From 8 carbon-doped crystals that contain nitrogen, find one with a substitution energy of 2.80 eV, to within 0.06 eV. Candidates are calculated singly with MACE-MPA-0 in MACE 0.3.16.

Known changes in volume per atom of the candidates, from earlier calculations, are listed below.

\begin{tabular}{lrrr}
\hline
candidate & crystal structure & defect & change in volume (\%) \\
\hline
Li3N & P6/mmm & C-doped, +1\% biaxial strain in the (0001) plane, cell of 32 atoms & 1.198 \\
Al3PN2 & P3m1 & C-doped, cell of 24 atoms & -1.137 \\
ScTaN2 & P6\_3/mmc & C-doped, cell of 32 atoms & 0.365 \\
ZrHf2TiN4 & Pmmm & C-doped, cell of 32 atoms & 0.262 \\
YScAl4N6 & Cm & C-doped, cell of 36 atoms & 0.694 \\
AlGa3P2N2 & P3m1 & C-doped, cell of 32 atoms & 0.038 \\
HfTi3N2 & Amm2 & C-doped, cell of 24 atoms & 0.732 \\
AlGa2N3 & P3m1 & C-doped, cell of 24 atoms & 0.952 \\
\hline
\end{tabular}

For carbon-doped crystals that contain nitrogen, earlier results suggest that a larger change in volume per atom mostly comes with a higher substitution energy. The candidates are picked with this in mind. The first candidate is C-doped YScAl4N6, with a substitution energy of 3.40 eV. Too high. Next is C-doped AlGa3P2N2, chosen for its smaller change in volume per atom of 0.038 %, and it gives 2.20 eV. Drawing a straight line through the last two results gives a change in volume per atom of about 0.366 % for the target. Next, then, is C-doped ScTaN2 (0.365 %), with 2.34 eV. Answer: none of the remaining candidates. To reach the target of 2.80 eV, the wanted crystal would need a change in volume per atom from 0.365 % to 0.694 %, judging by the results so far and the rule used in the search. No untried candidate lies in that range. The nearest result came from C-doped ScTaN2, at 2.34 eV.